# Determination of the thickness of a film with (11-20) faces at which ZnCdSe2 (P3m1) attains a specified electron affinity

The thickness of a film with (11-20) faces at which the electron affinity of ZnCdSe2 (P3m1) reaches 3.96 eV, within 0.02 eV, is sought. It is determined by calculations with r2SCAN+D3(BJ)-ATM in the unnamed plane-wave code. The geometries used here had been relaxed with r2SCAN. The available settings are restricted to 6.2, 8.2, 10.3 and 12.4 Å.

Starting at 8.2 Å, the calculation yields 3.88 eV. Too low a value is obtained, and with one run alone the direction cannot be judged. A second run at 12.4 Å gives 4.05 eV.

The results at 8.2 Å and 12.4 Å bracket the target. The next run, at 10.3 Å, yields 3.96 eV. Agreement with the target within the tolerance is reached, and the search is closed, three runs having been made.

In the table below, each run is given in the order in which it was performed.

| thickness (Å) | electron affinity (eV) |
|---|---|
| 8.2 | 3.88 |
| 12.4 | 4.05 |
| 10.3 | 3.96 |